The target is a maximum zone-centre phonon frequency without LO shift of 645.1 cm⁻¹ for GaInO3 (P6_3/mmc), within 0.4 cm⁻¹. The setting to vary is biaxial strain in the (0001) plane. Each run uses PBEsol in VASP. The settings at which a calculation may be performed are restricted to -2, -1, 0, +1 and +2 %.

The search begins at 0 %. There the value is 648.4 cm⁻¹. The value is too high. With one run, the direction is open. A second run at −2 % yields 645.2 cm⁻¹. This result is within the tolerance. In total the search used two runs.